The search for a specified band gap among crystals that contain magnesium

Using LDA in Elk, we calculate the band gap of one candidate after another from 10 crystals that contain magnesium until one comes within 0.1 eV of 3.3 eV. Before these calculations, the structures were relaxed with PBEsol.

The mean atomic mass is already known for every candidate and is listed in the table below.

| candidate | mean atomic mass (u) |
|---|---|
| MgZnO2 (P-6m2) | 30 |
| LaMg3 (Fm-3m) | 53 |
| Mg2SeS (P4/mmm) | 40 |
| Mg2AsI (R3m) | 63 |
| MgSe (NiAs type) | 52 |
| MgS (rock salt) | 28 |
| LiMgPtSn (F-43m) | 86 |
| ErMg (CsCl type) | 96 |
| LaMg2Ag (Heusler) | 74 |
| MgO (P6_3/mmc) | 20 |

Among crystals that contain magnesium, a higher mean atomic mass has mostly gone together with a smaller band gap in earlier results, and this is used to choose among the candidates. For the first candidate, MgS, the band gap comes out at 2.6 eV. As the result lies below the target, the next choice is MgO, with a lower mean atomic mass of 20 u. It gives 3.3 eV. This is the crystal that was sought, so the search stops after two runs.